At what strain along [0001] under uniaxial stress does the mean nearest-neighbour distance of Al2O3 (R3m) reach 1.8665 Å, to within 0.0005 Å? We answer this with calculations using PET-MAD-S 1.6+D3(BJ) in UPET 0.3.1. The set of available settings is limited to 0, +0.8, +1.6 and +2.4 %.

A first run at 0 % yields 1.8603 Å. The current value is too low, and stretching a crystal usually moves its atoms apart. This points towards +1.6 %, where the result is 1.8677 Å. The target lies between the results at 0 % and +1.6 %, so the next run is at +0.8 %, between the two. It gives 1.8651 Å. No available setting meets the target. The results for the neighbouring settings +0.8 % and +1.6 % bracket 1.8665 Å, yet both lie outside the tolerance. The best we can do is +1.6 %, which gives 1.8677 Å, and linear interpolation puts the target at roughly +1.23 %.